This search covers 10 crystals of space group R3. The target is a band gap of 2.132 eV, within 0.090 eV. We run LDA in GPAW 26.7.0 for one candidate at a time. Structure relaxation was a separate step. It used another method, rev-vdW-DF2.

Below is the mean atomic mass of each candidate. These values are already known.

```
candidate  mean atomic mass (u)
WSiSnO6                      47
MoSiSnO6                     38
ZrPtSnSe6                    98
LiTaAuI6                    127
CdSiCl6                      44
CrFeBr3F3                    51
AlGa2B3N6                    24
LiAuMoCl6                    57
LiAuReCl6                    67
CdSnP2S6                     49
```

Earlier results for crystals of space group R3 show a pattern. Those with a higher mean atomic mass mostly have a smaller band gap. This guides our choice.

We start with LiTaAuI6. Its band gap comes out as 0.000 eV.

The value is below the target. So the next crystal should have a lower mean atomic mass. LiAuReCl6 has 67 u, and it gives 0.296 eV.

This falls short. We try AlGa2B3N6, with a lower mean atomic mass of 24 u. It gives 2.145 eV.

So this crystal is the one we wanted. We stop.